Screening crystals that contain lanthanum for a target density of states near the Fermi level

Which of 13 crystals that contain lanthanum has a density of states near the Fermi level of 0.47 states/eV per atom, to within 0.03 states/eV per atom? We calculate the density of states near the Fermi level with PBE in VASP, one candidate at a time. Before these calculations, the structures were relaxed with a different method, PBEsol.

The table below lists the mean atomic mass of each candidate, which is already known.

```
candidate    structure  mean atomic mass (u)
LaRu2Ge2        I4/mmm                    97
La2Ge         P6_3/mmc                   117
LaCo2B2         I4/mmm                    56
LaPd2           P6/mmm                   117
LaGa2BiS6       P4/mmm                    68
LaNiBN          P4/nmm                    56
La2InNi2        P4/mbm                   102
LaVO3             Imma                    48
La3Sc3Hg2C2      P-4m2                    98
La2TiNiO6       P4/mmm                    48
La6ZnInC2       P4/mmm                   104
LaRhSi3           I4mm                    65
LiLaTiNbO6       F-43m                    38
```

Among crystals that contain lanthanum, a higher mean atomic mass has mostly gone together with a higher density of states near the Fermi level in earlier results, and this guides our choice.

We begin with La6ZnInC2, for which the calculation gives 1.01 states/eV per atom. Since we are above the target, we choose a crystal with a lower mean atomic mass. LaCo2B2, at 56 u, gives 0.43 states/eV per atom. The result is below the target. We therefore try LaRhSi3, with a higher mean atomic mass of 65 u, and obtain 0.35 states/eV per atom. The result for LaRhSi3 moved away from the target, against the rule of thumb, so the mean atomic mass is not all that counts. We continue the search. We fall short of the target, so the next candidate is LaGa2BiS6, with a higher mean atomic mass of 68 u. Its result is 0.23 states/eV per atom. Contrary to the rule of thumb, LaGa2BiS6 took us further from the target. The mean atomic mass is evidently not the only factor, so we carry on. Since we are below the target, we choose a crystal with a higher mean atomic mass. LaRu2Ge2, at 97 u, gives 0.47 states/eV per atom. This value is within the tolerance, so this crystal is the one we wanted.